Determination of the biaxial strain in the (001) plane at which NbFeO4 (Cmmm) attains a specified volume per atom

Calculations with CHGNet 0.3.0, carried out in the chgnet package, were used to determine the biaxial strain in the (001) plane at which the volume per atom of NbFeO4 (Cmmm) equals 11.736 Å³ within 0.030 Å³. The search is restricted to the computed settings, namely -2, -1, 0, +1 and +2 %.

A first calculation at -1 % gives 11.381 Å³. As stretching a crystal usually gives it more volume, and the value obtained so far was too low, the search continued with 0 %. The result was 11.529 Å³. On a straight line through the last two results, the target lies at approximately +1.4 %. At +1 %, the closest available setting, the value is 11.677 Å³. The last step moved in the right direction but not far enough. The next run, at +2 %, gives 11.832 Å³. No setting meets the tolerance. The target of 11.736 Å³ lies between the results for the neighbouring settings +1 % and +2 %, but neither is close enough. The closer of the two is +1 %, with 11.677 Å³. A straight line between the two results reaches the target at about +1.4 %.

All of the runs described in this section appear in the table below, ordered as they were performed.

| strain (%) | volume per atom (Å³) |
|---|---|
| -1 | 11.381 |
| 0 | 11.529 |
| 1 | 11.677 |
| 2 | 11.832 |